Which of 12 crystals that contain gallium has a band gap of 2.9 eV, within 0.1 eV? We calculate the band gap with PBEsol in the unnamed plane-wave code, one candidate at a time. The table lists the shortest interatomic distance of every candidate, taken from earlier calculations.

| candidate | shortest distance (Å) |
|---|---|
| Ga2O3 (R-3m) | 1.88 |
| GaN (P4_2/mnm) | 1.92 |
| AgGaS2 (chalcopyrite) | 2.29 |
| Ga2O3 (corundum) | 1.93 |
| Ga2S3 (Cc) | 2.21 |
| NbZn3Ga3 (R-3m) | 2.69 |
| YGa2 (P6/mmm) | 2.41 |
| GaAs (Pa-3) | 2.42 |
| Zn3InGaO6 (R3m) | 1.90 |
| GaCo (CsCl type) | 2.46 |
| GaS (P6_3/mmc) | 2.31 |
| LaGaO3 (R-3c) | 1.97 |

Earlier results for crystals that contain gallium show a trend: as the shortest interatomic distance grows, the band gap mostly falls. This trend steers the choice of the next candidate.

1. For GaAs, the first candidate, the calculation gives 0.0 eV.
2. That is too low, so the next candidate has a smaller shortest interatomic distance: Ga2O3 (R-3m), at 1.88 Å. It gives 2.9 eV.

This crystal is the one the search looks for, and the search ends after two runs.